To find a bulk modulus of 101.4 GPa, within 3.0 GPa, among 8 crystals of space group P4/mmm, I ran PET-OMat-S calculations in UPET for one candidate after another. From earlier calculations, the mean nearest-neighbour distance is already available for all candidates:

\begin{tabular}{lr}
\hline
candidate & mean nearest-neighbour distance (Å) \\
\hline
BaTi2Sb2S & 2.710 \\
BaGa4Cu3 & 2.665 \\
Mn2NiPd & 2.578 \\
TiNbRu2 & 2.682 \\
Mn2ZnAl & 2.620 \\
LaSnPb2 & 3.470 \\
La6AlSn & 3.526 \\
Al3Ni2Ag & 2.546 \\
\hline
\end{tabular}

For crystals of space group P4/mmm, previous results indicate that the mean nearest-neighbour distance and the bulk modulus tend to move in opposite directions: where the mean nearest-neighbour distance is larger, the bulk modulus is mostly lower. This informs the order of candidates.

1. The calculation for BaGa4Cu3, the first candidate, gives 56.0 GPa.
2. Since the result is below the target, I chose a crystal with a smaller mean nearest-neighbour distance, namely Al3Ni2Ag (2.546 Å), which gave 130.8 GPa.
3. A linear estimate from the last two points places the target near a mean nearest-neighbour distance of 2.593 Å. The closest remaining candidate is Mn2NiPd, at 2.578 Å, which yielded 131.6 GPa.
4. Contrary to the expected trend, Mn2NiPd took the result further from the target. The mean nearest-neighbour distance alone does not decide the outcome. Since the result is above the target, I chose a crystal with a larger mean nearest-neighbour distance, namely Mn2ZnAl (2.620 Å), which gave 103.0 GPa.

That matches the target of 101.4 GPa, so this crystal is the one looked for.